Using PBE in the unnamed plane-wave code, the biaxial strain in the (11-20) plane was adjusted from run to run to bring the effective hole mass of MgCdSn2O6 (R3) to 2.19 mₑ, within 0.01 mₑ. The available settings are limited to -2.4, -1.2, 0 and +1.2 %.

A first calculation at 0 % returns 2.36 mₑ.

The value is above the target. With only one point the direction is unclear, so -2.4 % is tried next, giving 2.19 mₑ.

This meets the target within the tolerance, and the search finished after two runs.